At which biaxial strain in the (001) plane does SrTiO3 (cubic perovskite) have a strain normal to the plane of −1.6 %? Tolerance 0.2 %. Runs use rigid-ion Morse in LAMMPS 22 Jul 2025. The available settings are -1.6, -0.8, +0.8 and +1.6 %. Nothing in between can be run.

Started at +0.8 %. Result: −0.8 %.
The result is too high. From physics, a crystal that is stretched in a plane usually gets thinner across it. So the search goes to +1.6 %. It gives −1.5 %.
The result is within the tolerance. The search is finished after two runs.